Sought: a crystal among 12 crystals with the rock-salt structure that contain carbon whose maximum zone-centre phonon frequency without LO shift is 423.1 cm⁻¹, within 10.0 cm⁻¹. The maximum zone-centre phonon frequency without LO shift is obtained with PBEsol in VASP 6.6.1, for one candidate at a time.

The following table lists the candidates together with their bulk modulus, taken from earlier calculations.

| candidate | bulk modulus (GPa) |
|---|---|
| VC | 329.0 |
| ScC | 163.7 |
| HfC | 255.7 |
| TiC | 266.6 |
| MoC | 362.1 |
| ThC | 141.9 |
| SiC | 258.3 |
| SnC | 148.8 |
| NbC | 321.8 |
| TaC | 346.4 |
| InC | 141.6 |
| CrC | 266.9 |

The choice was guided by earlier results for crystals with the rock-salt structure that contain carbon, in which the maximum zone-centre phonon frequency without LO shift is mostly higher where the bulk modulus is higher.

The search begins with NbC, which gives 542.2 cm⁻¹.

The last value lies above the target. Moving to a lower bulk modulus, HfC (255.7 GPa) is calculated, and 451.1 cm⁻¹ is obtained.

With the result too high, ScC is taken next, as its bulk modulus of 163.7 GPa is lower. It gives 432.7 cm⁻¹.

The target 423.1 cm⁻¹ is thereby met, so this crystal was taken as the one looked for.